Adjustment of the lattice parameter a of GaB5P2N4 (Cm) by variation of the pressure

The lattice parameter a of GaB5P2N4 (Cm) is to be brought to 14.6036 Å, within 0.0050 Å, by choice of the pressure. Runs at several settings are calculated with LDA in CP2K 2026.2. The runs are restricted to 0, 0.5, 1 and 2 GPa.

The first run is made at 0 GPa, and 14.5051 Å is obtained. Too low a value was returned by the first run, made at an extreme setting. This left settings on a single side, of which 0.5 GPa was taken next. It gave 14.5306 Å. About 1.93 GPa is obtained as a linear estimate from the last two runs. 2 GPa is the nearest setting available, and 14.6032 Å is found there. This result is accepted, as it falls within the tolerance of the target. The search required three runs.